How to find the thickness of a film with (101) faces that gives SiO2 (rutile) a wanted ionisation energy

We want to find the thickness of a film with (101) faces at which SiO2 (rutile) has an ionisation energy of 7.74 eV, allowing 0.03 eV either way. Each run is a calculation with rVV10 in VASP. The geometry of each crystal comes from an earlier relaxation with PBEsol, a separate method. Runs are available at 4.5, 6.8, 9 and 11.3 Å and at no other settings.

Starting at 11.3 Å, the calculation returns 7.16 eV. The value from the first run, made at the end of the range, is too low. The remaining settings all lie on one side, so 9 Å comes next. It yields 7.18 eV. We moved in the right direction, just not far enough. At 6.8 Å we get 7.25 eV. The last step went the right way but not far enough, so we go further, to 4.5 Å. This gives 7.74 eV. This lies within the tolerance, so we are done.